At what pressure does the maximum zone-centre phonon frequency without LO shift of GaInSe2 (R3m) reach 296 cm⁻¹, to within 1 cm⁻¹? We answer this with calculations using r2SCAN+D3(BJ) in VASP 6.6.1. The choice is restricted to 0, 2, 4 and 6 GPa, since these are the only settings at which a run can be made.

Our first calculation is made at 0 GPa. It gives 271 cm⁻¹. An extreme setting was used first, and it produced a value below what we want. The search can only go one way from there. The next run, with 2 GPa, gives 279 cm⁻¹. A straight line through the last two runs reaches the target at about 6.2 GPa. The nearest setting available is 6 GPa, which gives 296 cm⁻¹. This result lies within the tolerance, which completes the search.

For reference, every run from the steps above is collected in the following table, in the order in which it was made.

| pressure (GPa) | max. phonon at Γ, no LO shift (cm⁻¹) |
|---|---|
| 0 | 271 |
| 2 | 279 |
| 6 | 296 |